# Crystals that contain calcium with a given volume per atom

Which of 14 crystals that contain calcium has a volume per atom of 17.17 Å³, within 0.70 Å³? The volume per atom is calculated for one candidate at a time with LDA in Quantum ESPRESSO 7.5. The table lists the known mean atomic mass of every candidate.

| candidate | mean atomic mass (u) |
|---|---|
| CaGeN2 (I-42d) | 35.2 |
| CaHfO3 (cubic perovskite) | 53.3 |
| CaTiO3 (cubic perovskite) | 27.2 |
| SrCaSn2O6 (P4/mmm) | 46.1 |
| RbCaCl3 (cubic perovskite) | 46.4 |
| CaCu5 (P6/mmm) | 59.6 |
| CsCaCl3 (cubic perovskite) | 55.9 |
| SrCaO2 (P4/mmm) | 39.9 |
| CaF2 (fluorite) | 26.0 |
| Ba2CaWO6 (I4/m) | 59.5 |
| Ca2TaBiO6 (P4/mmm) | 56.6 |
| Ca2TeS (P-6m2) | 60.0 |
| CaCl2 (rutile) | 37.0 |
| CaNi2Si2 (I4/mmm) | 42.7 |

Among crystals that contain calcium, a higher mean atomic mass has mostly gone with a larger volume per atom in earlier results. The choice of candidates follows this rule. Calculation begins with SrCaSn2O6, whose volume per atom is 12.83 Å³. To raise the result, Ca2TeS, with a higher mean atomic mass of 60.0 u, is calculated next: 31.94 Å³. A straight line through the last two results puts the target at a mean atomic mass of about 49.3 u. Of those left, RbCaCl3 comes nearest (46.4 u) and gives 28.36 Å³. No untried candidate has a mean atomic mass between 46.1 u and 46.4 u, the interval in which the sought crystal is expected to lie according to the results so far and the rule guiding the search. The search therefore closed with SrCaSn2O6 as the closest case, at 12.83 Å³.